Which biaxial strain in the (001) plane gives Na2CO3 (C2/m) the desired strain normal to the plane

For Na2CO3 (C2/m), we search for the biaxial strain in the (001) plane that gives a strain normal to the plane of 0.747 % within 0.100 %. The runs use PBEsol in SIESTA. Calculations are available only at -1.5, -0.75, +0.75 and +1.5 %.

At +0.75 %, the result is -0.680 %.

Because a crystal that is stretched in a plane usually gets thinner across it, a result that is too low points to -1.5 %. That setting gives 1.544 %.

A straight line through the last two points meets the target near -0.69 %. We take -0.75 %, the nearest setting, which gives 0.763 %.

It matches the target of 0.747 % within the tolerance. No further runs are needed.